At what biaxial strain in the (001) plane does the in-plane stress of Si (diamond) come to 3.1 GPa, give or take 0.3 GPa? This search answers the question with PBE calculations run in GPAW. Runs are available at -2, -1, +1 and +2 % and at no other settings.

The search opens with a run at +1 %, which gives 1.6 GPa.

The value obtained so far is too low. Since more stretching needs more tensile stress, the next run uses +2 %, which gives 3.1 GPa.

That meets the target: at +2 % the result is 3.1 GPa, found after two runs.